At which biaxial strain in the (010) plane does the in-plane stress of Ag3PO4 (C2/c) come to 0.735 GPa, within a tolerance of 0.100 GPa? To answer this, a series of PET-OMat-S calculations was run in UPET 0.3.1. Calculations are available only at -2, -1, +1 and +2 %, so the answer can be given only in terms of these settings.

A first calculation at −1 % gives a value of −0.731 GPa. It is established that more stretching needs more tensile stress. As the value found up to this point is too low, the search continued at +2 %, where the calculation gave 1.282 GPa. A straight line through the last two runs reaches the target at about +1.2 %. The nearest available setting is +1 %, which gives 0.680 GPa. Since this agrees with the target of 0.735 GPa within the tolerance, no further runs are needed.

For reference, the table that follows lists every run discussed so far, arranged in the sequence in which it was performed.

| strain (%) | in-plane stress (GPa) |
|---|---|
| −1 | −0.731 |
| 2 | 1.282 |
| 1 | 0.680 |